Which of 16 crystals that contain indium has a Debye temperature of 278 K, within 20 K? I calculate the Debye temperature candidate by candidate with PET-MAD-S 1.6 in UPET.

The table lists the known mean atomic mass of each candidate.

<table>
<tr><th>candidate</th><th>structure</th><th>mean atomic mass (u)</th></tr>
<tr><td>GaIn2AuP4</td><td>Pmm2</td><td>78</td></tr>
<tr><td>Sc6GaInN8</td><td>C2</td><td>35</td></tr>
<tr><td>InN</td><td>zinc blende</td><td>64</td></tr>
<tr><td>Al2GaIn2Sb3As2</td><td>Pm</td><td>87</td></tr>
<tr><td>In4P3N</td><td>P-43m</td><td>71</td></tr>
<tr><td>YInPd</td><td>half-Heusler</td><td>103</td></tr>
<tr><td>ScInN2</td><td>P2/m</td><td>47</td></tr>
<tr><td>Ta4InTe4Se4</td><td>F-43m</td><td>128</td></tr>
<tr><td>YIn5N6</td><td>P31m</td><td>62</td></tr>
<tr><td>Ga2InN3</td><td>P-3m1</td><td>49</td></tr>
<tr><td>In2AsP</td><td>C2</td><td>84</td></tr>
<tr><td>Al2In3Sb4P</td><td>R3m</td><td>92</td></tr>
<tr><td>Al6InAs6P</td><td>Imm2</td><td>54</td></tr>
<tr><td>Ga2In2Sb2AsP</td><td>Cm</td><td>90</td></tr>
<tr><td>Ga2InAg3C3</td><td>P-62m</td><td>68</td></tr>
<tr><td>Sc5InN6</td><td>Cmmm</td><td>35</td></tr>
</table>

For crystals that contain indium, earlier results show the mean atomic mass and the Debye temperature mostly moving in opposite directions: a higher mean atomic mass, a lower Debye temperature. I choose the candidates with this in mind.

Run 1: YIn5N6, with a Debye temperature of 361 K. The last value is too high. I continue with In4P3N, whose mean atomic mass of 71 u is higher, and get 282 K. This is the crystal sought. The search is complete.